### Search over pressure for a specified lattice parameter a of Ti3Co3Si2Ge (P-62m)

This memo sets out a search for the pressure giving Ti3Co3Si2Ge (P-62m) a lattice parameter a of 5.94 Å within 0.01 Å, using PBEsol calculations in Quantum ESPRESSO 7.5. Runs are limited to 0, 3, 6 and 12 GPa, and no intermediate settings are available.

We began at 12 GPa, which gives 5.86 Å. With the current result too low, the search moves to 6 GPa, because pressure usually shortens the lattice parameters. The new value is 5.91 Å. A straight line through the last two runs suggests 2.4 GPa. The nearest setting that can be used is 3 GPa, giving 5.94 Å. That is close enough to the target, and the search stops at this point.